The aim is to find which of 11 crystals of space group C2/m has a longitudinal speed of sound of 3.06 km/s to within 0.20 km/s. Candidates are taken one at a time and calculated with PET-OMAD-S in UPET 0.3.1. Below are the candidates together with their known mean atomic mass.

| candidate | mean atomic mass (u) |
|---|---|
| Sc3Al2N5 | 25.89 |
| Y6AlGaN8 | 46.39 |
| K4AlAgSn2 | 66.08 |
| ZrHf2Ti2N5 | 61.40 |
| Zr2HfN3 | 67.16 |
| Zr3Ti2VC6 | 41.03 |
| ZrPtSn2Se8 | 96.29 |
| Nb8CN7 | 53.33 |
| Ge3SnSe4 | 81.56 |
| SnPb3Te2Se2 | 144.18 |
| Y2Ge2O7 | 39.55 |

In crystals of space group C2/m, as earlier results show, the longitudinal speed of sound mostly decreases as the mean atomic mass becomes higher. This served as our guide in the search.

First we calculate Nb8CN7 and obtain 7.86 km/s.

The result is above the target. We therefore pick ZrPtSn2Se8, whose mean atomic mass is higher at 96.29 u, and obtain 2.97 km/s.

That matches the target of 3.06 km/s, and the search stops after two runs.